Among 8 crystals that contain magnesium, we search for one with a maximum zone-centre phonon frequency without LO shift of 561.83 cm⁻¹, within 20.00 cm⁻¹. Candidates are calculated one at a time with PBE in ABINIT. From earlier calculations, the candidates have the following bulk moduli.

| candidate | bulk modulus (GPa) |
|---|---|
| MgSnN2 (P3m1) | 113.7 |
| MgO (rock salt) | 147.4 |
| MgF2 (fluorite) | 106.1 |
| Mg4SiSnO8 (F-43m) | 149.4 |
| MgGeN2 (P3m1) | 127.8 |
| MgZn2SeS2 (P3m1) | 59.8 |
| Mg3ZnO4 (Cmmm) | 155.1 |
| BaMgS2 (R-3m) | 53.5 |

The choice is guided by earlier results for crystals that contain magnesium: where the bulk modulus is higher, the maximum zone-centre phonon frequency without LO shift is mostly higher as well.

We start with MgZn2SeS2, which gives 344.17 cm⁻¹.

To raise the result, MgF2 is chosen for its higher bulk modulus of 106.1 GPa. It gives 377.96 cm⁻¹.

Since the value falls short of the target, MgO follows, with a higher bulk modulus (147.4 GPa) and a result of 370.97 cm⁻¹.

The result for MgO moved away from the target, against the rule of thumb, so the bulk modulus does not decide alone. The search continues. To raise the result, Mg3ZnO4 is chosen for its higher bulk modulus of 155.1 GPa. It gives 551.34 cm⁻¹.

This lies within tolerance, so this crystal is the one sought.